**Finding the share of Sb replaced by P that gives AlGaSbAs (P3m1) a chosen density**

At which share of Sb replaced by P does the density of AlGaSbAs (P3m1) reach 4.39 g/cm³, within 0.06 g/cm³? We answer this with calculations using MACE-MPA-0+D3(BJ) in MACE. Runs can be done at 0, 33.3, 66.7 and 100 %, and at no other setting.

The first setting tried is 33.3 %, which gives 4.54 g/cm³. This is too high. One run does not show which direction to go, so a second run is made at 100 %. It gives 3.91 g/cm³. The target is between what 33.3 % and 100 % give. The next setting, 66.7 %, lies between them and gives 4.25 g/cm³. No available setting meets the tolerance. The settings 33.3 % and 66.7 % are neighbours, and the target of 4.39 g/cm³ falls between their results. Of these, 66.7 % comes closest, with 4.25 g/cm³. Linear interpolation between them places the target at about 51 %.

All runs from this section are collected in the following table, in the order they were carried out.

```
share replaced (%)  density (g/cm³)
33.3                           4.54
100                            3.91
66.7                           4.25
```